Calculations with RPBE in SIESTA 5.4.2 search 11 crystals of three elements for an elastic constant C11 of 366.5 GPa, within 20.0 GPa, one candidate at a time. The table below collects the formation energy of every candidate, taken from earlier calculations.

| candidate | structure | formation energy (eV/atom) |
|---|---|---|
| SiGe2Sn | P-4m2 | 0.08 |
| Al2PN | P3m1 | −0.68 |
| Sc3InN4 | P4/mmm | −1.36 |
| HfNbC2 | P4/mmm | −0.82 |
| TaNbC2 | P4/mmm | −0.65 |
| NaAuHg | P-6m2 | −0.33 |
| LiLa2Rh2 | P4/mbm | −0.52 |
| Ge2SnPb | P-4m2 | 0.13 |
| ScInO3 | R32 | −2.40 |
| YScN2 | P4/mmm | −1.79 |
| NaLiHg | P-6m2 | −0.23 |

The search draws on a trend among crystals of three elements: in earlier results, those with a higher formation energy mostly show a lower elastic constant C11.

1. First in line is Al2PN, with a calculated elastic constant C11 of 172.1 GPa.
2. Too low, so we pick a crystal with a lower formation energy. The choice is Sc3InN4, at −1.36 eV/atom, which gives 355.3 GPa.

This crystal is the one the search looks for, so the search ends.